Using PBE in VASP, we calculate the minimum direct gap of InCuO2 (R-3m) at several settings of the thickness of a film with (11-20) faces, looking for the one that gives 0.327 eV within 0.006 eV. Runs are available at 5, 6.7, 8.4 and 10.1 Å and at no other settings.

The first run, at 10.1 Å, gives 0.200 eV. The value from the first run, made at the end of the range, is too low. The remaining settings all lie on one side, so 6.7 Å comes next. It yields 0.294 eV.

We are closer but not there yet. A run further on, at 5 Å, gives 0.328 eV. We are now close enough to the target of 0.327 eV, and the search is complete after three runs.